## Screening crystals of two elements for a target mean nearest-neighbour distance

The search covers 12 crystals of two elements and looks for a mean nearest-neighbour distance of 2.06 Å within 0.03 Å. Each candidate is calculated in turn with PBE in GPAW 26.7.0. Each candidate is listed with its known mean atomic mass:

| candidate | mean atomic mass (u) |
|---|---|
| ZnCu (CsCl type) | 64.5 |
| TaCu (P4/mmm) | 122.2 |
| Ru2P3 (P6_3/mmc) | 59.0 |
| Ni3Bi4 (C2/m) | 144.6 |
| PdRu (P4/mmm) | 103.7 |
| InAu2 (P6_3/mmc) | 169.6 |
| Ag2S (antifluorite) | 82.6 |
| Ru2B3 (P6_3/mmc) | 46.9 |
| GeO2 (P4_2/mnm) | 34.9 |
| Pd3Pt (Cu3Au type) | 128.6 |
| BaS (CsCl type) | 84.7 |
| Cu3Pd (P4/mmm) | 74.3 |

Within crystals of two elements, candidates with a higher mean atomic mass have mostly shown a larger mean nearest-neighbour distance in earlier results, which directs the selection.

The search starts with Cu3Pd, whose mean nearest-neighbour distance comes out as 2.63 Å. This is too high, so the next candidate has a lower mean atomic mass: GeO2, with 34.9 u. It gives 1.90 Å. Linear estimate: mean atomic mass of about 43.5 u. Nearest remaining candidate: Ru2B3 (46.9 u), giving 2.06 Å. This crystal is the one sought, and the search ends.